Calculations with PBEsol in the unnamed code are used to find, among 11 films that contain tin, one whose surface energy equals 1.82 J/m² within 0.02 J/m². One candidate is calculated at a time.

Earlier calculations give the following values of mean nearest-neighbour distance for the candidates.

```
candidate,crystal structure,film,mean nearest-neighbour distance (Å)
CuSn(10-10),NiAs type,3.6 Å,2.529
Si2Ge4Sn3C(100),Imm2,6.0 Å,2.278
GeSnPb3C3(11-20),P3m1,7.9 Å,2.260
HfSnO4(100),Cmmm,6.8 Å,1.999
PtSn4(001),Ccce,12.8 Å,2.696
SnO2(001),rutile,6.4 Å,1.987
CoAgSn2(100),Pmn2_1,3.9 Å,2.437
GeSnTeSe(11-20),R3m,6.3 Å,2.637
Cu3Sn(001),Pmmn,9.6 Å,2.562
SrSnS3(010),Pnma,5.8 Å,2.523
CuAu5Sn6(10-10),P-3m1,3.7 Å,2.686
```

The choice of candidate is guided by earlier results for films that contain tin: where the mean nearest-neighbour distance is larger, the surface energy is mostly lower. Calculated first, PtSn4(001) has a surface energy of 0.79 J/m². Since the result is below target, SnO2(001) is chosen for its smaller mean nearest-neighbour distance of 1.987 Å. It gives 1.83 J/m². As the result falls within the tolerance, this crystal is the one the search was for.